## The search for a given shear modulus among crystals of space group R3m that contain selenium

Calculations with PET-MAD-S 1.6+D3(BJ) in UPET 0.3.1 are used to find, among 10 crystals of space group R3m that contain selenium, a crystal with a shear modulus of 15.29 GPa, within 0.50 GPa. The candidates are treated one at a time.

Values of the volume per atom, obtained in earlier calculations, are available for all candidates and are given below.

```
candidate,volume per atom (Å³)
Hg2TeSe,32.05
Cd2TeSe,31.43
ZnInAsSe,25.38
ZnCd4Te3Se2,30.68
Bi3SbTe3Se3,31.14
Zn2Cd3Se2S3,23.87
Zn4Te3Se,26.54
ZnPbSe2,28.80
Zn2TeSe,25.12
ScBiTe2Se,29.57
```

In selecting candidates, use is made of the observation, based on earlier results for crystals of space group R3m that contain selenium, that a larger volume per atom is mostly associated with a lower shear modulus.

Starting with Zn2TeSe, the calculated shear modulus is 26.46 GPa. This value is too high, so a crystal with a larger volume per atom is considered next: ZnCd4Te3Se2, whose volume per atom is 30.68 Å³. It gives 15.24 GPa. The result matches the target of 15.29 GPa within the tolerance, so this crystal is identified as the one sought.